### Finding the biaxial strain in the (0001) plane that gives Al2AsP (P3m1) a set minimum direct gap

At which biaxial strain in the (0001) plane does the minimum direct gap of Al2AsP (P3m1) come to 1.701 eV? We accept results within 0.020 eV. The calculations use PBE in VASP. Only the following settings are possible for the runs: 0, +1, +2 and +3 %.

We start at 0 %. The result is 1.855 eV.

The search started at one end of the range, and the result was too high. That leaves only the settings on one side. I chose +1 % for the next run. The result was 1.710 eV.

So the target of 1.701 eV is met within the tolerance. It took two runs.